# Finding the right uniaxial strain along x for the energy above the undeformed crystal of Cu2ZnSnS4 (I-4)

For Cu2ZnSnS4 (I-4), we want an energy above the undeformed crystal of 5.1 meV/atom (within 0.2 meV/atom) and ask which uniaxial strain along x gives it. Calculations with PBE in the unnamed plane-wave code were used to find out. The runs were limited to +0.75, +1.5, +2.25 and +3 %, so no other settings were available to us.

At +1.5 %, the result is 1.3 meV/atom.

Since the energy rises as the crystal is deformed further and our value was too low, it made sense to try +2.25 % next. That run gave 2.9 meV/atom.

We moved in the right direction, just not far enough. Going on to +3 % gives 5.1 meV/atom.

This meets the target of 5.1 meV/atom within the tolerance, which ends the search.